The question is at which pressure the electronic permittivity of AlAs (zinc blende) reaches 9.06, within 0.02. Calculations with PBE+D3(BJ) in Quantum ESPRESSO 7.5 answer it. No runs can be made at settings other than 0, 2, 4 and 6 GPa.

The first setting is 0 GPa. It yields 9.38. Step one took the extreme setting. The value came out too high. This leaves settings on a single side. 2 GPa is chosen next. The result is 9.25. Drawing a straight line through the last two runs puts the target at about 4.9 GPa. The run is made at 4 GPa, as close as possible. It gives 9.15. A linear estimate from the last two runs gives about 5.8 GPa. The closest setting available is 6 GPa. The run there gives 9.07. This matches the target of 9.06 closely enough. The search ends.